For YNiSb (half-Heusler), the question is which pressure gives a lattice parameter a of 6.3002 Å, with a tolerance of 0.0030 Å. The runs use rSCAN in GPAW. Calculations are available only at 0, 1, 2 and 3 GPa.

The first run, at 0 GPa, gives 6.3211 Å. So far the value is too high. It is known that pressure usually shortens the lattice parameters, and this points to 1 GPa as the next setting. The calculation there gives 6.3001 Å. The run at 1 GPa gives 6.3001 Å, which meets the target of 6.3002 Å. This ends the search after two runs.